### Finding the biaxial strain in the (0001) plane at which CdS (wurtzite) reaches a set mean nearest-neighbour distance

The task is to find the biaxial strain in the (0001) plane at which CdS (wurtzite) has a mean nearest-neighbour distance of 2.580 Å, within 0.001 Å. The runs use PBE in VASP. Runs can be done only at -0.8, 0, +0.8 and +1.6 %.

A first calculation at 0 % yields 2.568 Å. Here the value is too low. It is known that stretching a crystal usually moves its atoms apart, so +0.8 % is chosen next. The run gives 2.577 Å. Since the last step helped but fell short, +1.6 % comes next. It gives 2.582 Å. Conclusion: no setting meets the target. +0.8 % and +1.6 % are neighbours, and the target of 2.580 Å falls between their results without either coming within the tolerance. Closest is +1.6 % at 2.582 Å, and linear interpolation puts the target near +1.28 %.